Calculations with PBE in the unnamed code are used to find, among 15 films that contain zinc, one whose surface energy equals 0.724 J/m² within 0.040 J/m². One candidate is calculated at a time.

Each candidate's mean nearest-neighbour distance has already been calculated. The values are given in the table below.

```json
[
  {"candidate": "Zn2NiPd(110)", "crystal structure": "Pmmm", "film": "6.5 Å", "mean nearest-neighbour distance (Å)": 2.52},
  {"candidate": "ZnCu2PbS4(100)", "crystal structure": "I-4", "film": "13.9 Å", "mean nearest-neighbour distance (Å)": 2.31},
  {"candidate": "ZnCd4Te5(100)", "crystal structure": "Imm2", "film": "4.6 Å", "mean nearest-neighbour distance (Å)": 2.72},
  {"candidate": "Zn3CdSe2S2(11-20)", "crystal structure": "P3m1", "film": "4.0 Å", "mean nearest-neighbour distance (Å)": 2.35},
  {"candidate": "MgZnCd2S2O2(110)", "crystal structure": "Amm2", "film": "7.0 Å", "mean nearest-neighbour distance (Å)": 2.07},
  {"candidate": "Zn4Te2SeS(010)", "crystal structure": "Cm", "film": "6.3 Å", "mean nearest-neighbour distance (Å)": 2.43},
  {"candidate": "Zn2SeS(11-20)", "crystal structure": "P3m1", "film": "4.0 Å", "mean nearest-neighbour distance (Å)": 2.31},
  {"candidate": "Na2Zn(101)", "crystal structure": "I4/mcm", "film": "6.7 Å", "mean nearest-neighbour distance (Å)": 2.92},
  {"candidate": "ZnBe3Te2S2(11-20)", "crystal structure": "R3m", "film": "7.7 Å", "mean nearest-neighbour distance (Å)": 2.21},
  {"candidate": "ZrZnAgC2(100)", "crystal structure": "I-4m2", "film": "8.1 Å", "mean nearest-neighbour distance (Å)": 2.10},
  {"candidate": "ZnGeN2(11-20)", "crystal structure": "R3m", "film": "8.1 Å", "mean nearest-neighbour distance (Å)": 1.86},
  {"candidate": "ZnCdSb4(110)", "crystal structure": "F222", "film": "9.2 Å", "mean nearest-neighbour distance (Å)": 2.77},
  {"candidate": "Zn2Hg3Te3Se2(11-20)", "crystal structure": "R3m", "film": "6.7 Å", "mean nearest-neighbour distance (Å)": 2.63},
  {"candidate": "ZnCd3Te2Se2(11-20)", "crystal structure": "P3m1", "film": "11.1 Å", "mean nearest-neighbour distance (Å)": 2.64},
  {"candidate": "MgZn2O3(010)", "crystal structure": "Imm2", "film": "9.8 Å", "mean nearest-neighbour distance (Å)": 1.94}
]
```

Earlier results for films that contain zinc show that those with a larger mean nearest-neighbour distance mostly have a lower surface energy. This guides the choice of the next candidate.

The first candidate is ZnCd3Te2Se2(11-20), with a surface energy of 0.103 J/m².

This result is too low. A crystal with a smaller mean nearest-neighbour distance is therefore next. This is ZrZnAgC2(100), with a mean nearest-neighbour distance of 2.10 Å. It gives 0.711 J/m².

With this result the target of 0.724 J/m² is met within the tolerance, and this crystal is therefore the answer.